Searching crystals that contain zinc for a target band gap

Which of 11 crystals that contain zinc has a band gap of 2.1 eV, within 0.1 eV? We calculate the band gap for one candidate at a time with RPBE+U in VASP 6.6.1. Structure relaxation was done separately, with PBE, before these runs. Below, the candidates are listed with their known mean atomic mass.

```
candidate       structure  mean atomic mass (u)
Zn3Al2GaTl3O12         Cm                 53.57
ZnAlTlO4              R3m                 51.53
Cs2ZnMoF6           Fm-3m                 54.11
MgZnO2               P3m1                 30.42
ZnHgO2               P3m1                 74.49
Mg3Zn4CdO8             Pm                 35.93
ZnS                   R3m                 48.72
ZnCdO2               P3m1                 52.45
ZnGaTlO4              R3m                 57.64
Zn3AlGa2Tl3O12         Cm                 55.60
ZnSnO2               P3m1                 54.02
```

For crystals that contain zinc, earlier results link a higher mean atomic mass to a smaller band gap in most cases. The choice of candidates follows this rule. We start with ZnSnO2 and obtain a band gap of 0.6 eV. Since the value is below the target, the next choice is Mg3Zn4CdO8, whose mean atomic mass is lower at 35.93 u. The result is 1.6 eV. This is too low, so the next candidate has a lower mean atomic mass: MgZnO2, with 30.42 u. It gives 2.1 eV. With this result the target of 2.1 eV is met, and the search among the crystals is complete.